Which of 9 crystals that contain cadmium has a shear modulus of 22 GPa, within 1 GPa? We calculate the shear modulus one candidate at a time with Stillinger-Weber in LAMMPS. The candidates and their volumes per atom, known from earlier calculations, are listed below.

| candidate | structure | volume per atom (Å³) |
|---|---|---|
| CdHg2Te2Se | P3m1 | 31.866 |
| ZnCd3HgTe5 | P1 | 32.722 |
| ZnCd2TeS2 | Imm2 | 25.907 |
| Zn5CdTe2S4 | Cm | 23.461 |
| Cd2TeS | I-42d | 29.074 |
| CdHg5Te2Se2S2 | C2 | 28.705 |
| Cd2HgTe2Se | I-4m2 | 31.700 |
| ZnCdHgTe3 | Imm2 | 31.902 |
| Zn5Cd2HgS8 | Pm | 21.640 |

Earlier results for crystals that contain cadmium show that those with a larger volume per atom mostly have a lower shear modulus, and this guided the choice of candidates.

The first candidate is ZnCd3HgTe5, whose shear modulus comes out as 19 GPa.

This is too low, so a crystal with a smaller volume per atom comes next: Cd2HgTe2Se, whose volume per atom is 31.700 Å³. It gives 20 GPa.

Following a linear estimate of about 29.656 Å³ for the volume per atom, we choose Cd2TeS, the closest remaining candidate at 29.074 Å³, and obtain 27 GPa.

The guiding rule, applied to the results gathered so far, narrows the volume per atom of the wanted crystal to the range from 29.074 Å³ to 31.700 Å³. None of the candidates left to try falls within it, so the screening stops short of its aim, the nearest value being the 20 GPa found for Cd2HgTe2Se.